## Setting the minimum direct gap of MgSn2O3 (P4/nmm) by varying the biaxial strain in the (001) plane

The target is a minimum direct gap of 1.27 eV for MgSn2O3 (P4/nmm), with a tolerance of 0.03 eV. The setting to be varied is the biaxial strain in the (001) plane. All runs use LDA in CP2K. The crystal structures had been relaxed beforehand with rev-vdW-DF2. Only the settings -2.25, -1.5, -0.75 and 0 % can be computed. Values between them are not available.

The first run, at -2.25 %, gives 0.98 eV. The value from the first run is too low. That run used the outermost setting, so nothing lies further in that direction. We therefore turn to -1.5 %, and obtain 1.17 eV. Progress was made, but not enough. Moving further, to -0.75 %, we obtain 1.34 eV. Neither -1.5 % nor -0.75 % gives a result within the tolerance, although the target of 1.27 eV lies between them. No other setting lies in between. The closest result is 1.34 eV, from -0.75 %. A straight line between the two points meets the target near -1.06 %.

The runs described so far are gathered in the table below, in their original order.

| strain (%) | minimum direct gap (eV) |
|---|---|
| -2.25 | 0.98 |
| -1.5 | 1.17 |
| -0.75 | 1.34 |